**Band gap of Si3N4 (P6_3/m) versus strain along [11-20] under uniaxial stress: search for a target value**

We search for the strain along [11-20] under uniaxial stress that brings the band gap of Si3N4 (P6_3/m) to 4.293 eV, within 0.005 eV, using PBE calculations in Quantum ESPRESSO. Only the settings 0, +1, +2 and +3 % are accessible to the calculations.

The run at 0 % comes first and gives 4.249 eV. With the value of the first run too low at the extreme setting, the search can proceed in one direction only. It continues with +1 %, giving 4.294 eV.

This satisfies the target within tolerance, and the search ends. Exactly 4.293 eV corresponds, by interpolation, to about +0.98 %.